A search of crystals that contain indium for a specified minimum direct gap

Which of 10 crystals that contain indium has a minimum direct gap of 1.125 eV, within 0.100 eV? We calculated the minimum direct gap with RPBE in SIESTA, one candidate at a time. All structures used here were relaxed beforehand with PBEsol. The following table gives the known mean atomic mass of each candidate.

```json
[
  {"candidate": "In2SeS2", "structure": "Cc", "mean atomic mass (u)": 74.5},
  {"candidate": "AlGaIn4N6", "structure": "P3m1", "mean atomic mass (u)": 53.3},
  {"candidate": "ScGa2In3N6", "structure": "Cm", "mean atomic mass (u)": 51.1},
  {"candidate": "Sc4AlInN6", "structure": "Pm", "mean atomic mass (u)": 33.8},
  {"candidate": "Al2Ga3InN6", "structure": "Cm", "mean atomic mass (u)": 38.5},
  {"candidate": "AlIn2AsP2", "structure": "P3m1", "mean atomic mass (u)": 65.6},
  {"candidate": "AlGa2In2P5", "structure": "R3m", "mean atomic mass (u)": 55.1},
  {"candidate": "YSc4InN6", "structure": "Pm", "mean atomic mass (u)": 39.0},
  {"candidate": "Al7InN8", "structure": "Cmmm", "mean atomic mass (u)": 26.0},
  {"candidate": "AlGa2InO6", "structure": "R3", "mean atomic mass (u)": 37.7}
]
```

Among crystals that contain indium, a higher mean atomic mass has mostly been found together with a smaller minimum direct gap in earlier results, and the selection of candidates was guided accordingly.

1. The calculation for AlIn2AsP2, taken first, gives 0.959 eV.
2. To raise the result, we selected a crystal with a lower mean atomic mass: AlGaIn4N6, at 53.3 u. Its calculation yields 0.356 eV.
3. The value for AlGaIn4N6 departs further from the target, against the expected trend, so the mean atomic mass evidently does not determine the outcome alone. With the value below the target, the search moved to Al2Ga3InN6, a crystal with a lower mean atomic mass (38.5 u), which gives 1.959 eV.
4. Fitting a straight line to the last two points, the target corresponds to a mean atomic mass near 46.2 u. ScGa2In3N6, at 51.1 u, is the nearest candidate left and yields 1.040 eV.

The result lies within the tolerance, and this crystal is therefore the one sought.